# Crystals of space group R-3m: screening for a target longitudinal speed of sound

Our aim is a crystal with a longitudinal speed of sound of 10.8 km/s, within 0.2 km/s, among 9 crystals of space group R-3m. We calculate candidates one after the other with HSE06 in the unnamed plane-wave code.

The following table gives the known mean atomic mass for each candidate.

| candidate | mean atomic mass (u) |
|---|---|
| TaPd | 143.69 |
| Al4GaN5 | 24.77 |
| Ti3Co4Pt | 71.80 |
| Ta2Al3Co | 83.63 |
| Gd2C | 108.84 |
| Sc4GaN5 | 31.96 |
| Ti3Co4Cu | 55.36 |
| HfZn3Al3 | 65.08 |
| Ti2Co3Ir3 | 106.15 |

The search relies on earlier results for crystals of space group R-3m, in which a higher mean atomic mass mostly comes with a lower longitudinal speed of sound. First we calculate Ta2Al3Co and obtain 5.9 km/s. To bring the value up, we take Sc4GaN5, a crystal with a lower mean atomic mass of 31.96 u. The result is 9.1 km/s. The last value lies below the target, so the next candidate needs a lower mean atomic mass. We choose Al4GaN5 (24.77 u), which gives 10.8 km/s. With this result the crystal matches 10.8 km/s, and the search stops after three runs.